**HfH2 (I4/mmm): adjusting the biaxial strain in the (001) plane to set the mean nearest-neighbour distance**

To find the biaxial strain in the (001) plane at which HfH2 (I4/mmm) has a mean nearest-neighbour distance of 2.0053 Å (within 0.0010 Å), I ran LDA calculations in VASP. The set of possible settings is fixed: -1.6, -0.8, 0, +0.8 and +1.6 %.

A first calculation at -0.8 % returns 2.0102 Å.

So far the value is too high. The next setting follows from the fact that stretching a crystal usually moves its atoms apart, which points to -1.6 %. Its result is 2.0057 Å.

That result is within the tolerance of the target, which ends the search.